Tuning the volume per atom of Nb3W3C5 (Cm) by strain along [100] under uniaxial stress

Calculations with PET-OMat-S in UPET are used to find the strain along [100] under uniaxial stress at which the volume per atom of Nb3W3C5 (Cm) comes to 12.00 Å³, to within 0.01 Å³. Calculations are available only at 0, +0.8, +1.6 and +2.4 %.

A first calculation at +1.6 % yields 11.95 Å³. Because stretching a crystal usually gives it more volume, a value that is too low points to +2.4 % as the next setting. This run gives 12.00 Å³. The result meets the target of 12.00 Å³ within the tolerance, so the search stops after two runs.